# Finding the pressure that gives Al2PN (P3m1) a target lattice parameter c

Target: a lattice parameter c of 5.681 Å for Al2PN (P3m1), within 0.004 Å. The pressure is varied in r2SCAN runs with GPAW. The only available settings are 0, 2.5, 5 and 7.5 GPa.

First run at 0 GPa: 5.767 Å. The current result is too high. This points to 2.5 GPa, because pressure usually shortens the lattice parameters, and the run at 2.5 GPa gives 5.737 Å. The linear estimate from the last two runs is about 7.2 GPa, so the next run is at 7.5 GPa, the nearest setting: 5.683 Å. This is within tolerance of the target, so the search ends.